## Finding the pressure that gives NbS2 (P6_3/mmc) a target volume per atom

I look for the pressure at which the volume per atom of NbS2 (P6_3/mmc) comes to 16.9 Å³, within 0.1 Å³, using PBE+D3(BJ) in VASP 6.6.1. I could only run the calculations at 0, 2, 4, 6 and 8 GPa.

The first run, at 4 GPa, gives 17.6 Å³. The last result was too high. Since pressure lowers the volume per atom, the target lies toward 8 GPa, and that run gave 16.8 Å³.

That is close enough to the target of 16.9 Å³, and the search ends here. By interpolation between the runs, the value would be exactly 16.9 Å³ at about 7.50 GPa.